**Tuning the mean nearest-neighbour distance of Al2O3 (R-3c) by strain along [0001] under uniaxial stress**

The target is a mean nearest-neighbour distance of 1.820 Å for Al2O3 (R-3c), with a tolerance of 0.001 Å. The setting varied is the strain along [0001] under uniaxial stress. Each run uses rigid-ion Morse in LAMMPS. Runs were possible only at the settings 0, +1.5, +3 and +4.5 %.

At 0 %, the calculation yields 1.816 Å.

The result so far is too low. It is known that stretching a crystal usually moves its atoms apart. The next run therefore uses +1.5 %. It gives 1.820 Å.

This value meets the target of 1.820 Å within the tolerance. The search is complete.